## Finding the pressure that gives HfSnPb2O6 (P4/mmm) the wanted lattice parameter c

The question is at which pressure the lattice parameter c of HfSnPb2O6 (P4/mmm) reaches 8.12 Å, within 0.01 Å. I answered it with SevenNet-l3i5 calculations in SevenNet 0.13.0. The settings available to me are 0, 4, 8 and 16 GPa, and nothing in between.

The first run, at 16 GPa, gives 8.01 Å. Right now the value is too low. Since pressure usually shortens the lattice parameters, I moved to 4 GPa. The value there is 8.18 Å. Drawing a straight line through the last two points puts the target near 8.2 GPa. The nearest setting I can use is 8 GPa. It gives 8.12 Å. That is close enough to the target of 8.12 Å, and I stopped there.

This table gives each run in the order I made it.

```
pressure (GPa),c (Å)
16,8.01
4,8.18
8,8.12
```